**Finding the pressure that gives TaNbO5 (C2/m) the wanted band gap**

We want the pressure at which TaNbO5 (C2/m) has a band gap of 2.34 eV, within 0.01 eV. The calculations for this are done with r2SCAN in GPAW. For this question, the runs are limited to 0, 2, 4 and 6 GPa. Other settings cannot be computed here.

The calculation at 0 GPa comes first and gives 2.30 eV. Here is what we know so far: the first run used the end of the range, and its value is too low. The remaining settings all lie on one side of it. Trying 2 GPa next, we get 2.32 eV. A linear estimate based on the last two runs points to about 4.0 GPa. At 4 GPa, the nearest available setting, the result is 2.34 eV. This result is within the tolerance, and we are done after three runs.